For SnSb2Te4 (R-3m), we look for the biaxial strain in the (0001) plane that brings the maximum zone-centre phonon frequency without LO shift to 148.7 cm⁻¹, within 0.8 cm⁻¹. Each run uses rVV10 in the unnamed code. The runs are limited to -2.4, -1.2, 0, +1.2 and +2.4 %, and nothing in between.

Running first at -1.2 %, we get 156.8 cm⁻¹. We need a lower value but can't tell the direction from one run, so we check 0 %. It gives 153.0 cm⁻¹. Fitting a straight line to the last two results, we land at roughly +1.4 %. The closest setting is +1.2 %, and there we get 148.9 cm⁻¹. That falls inside the tolerance around the target, and we are done after three runs.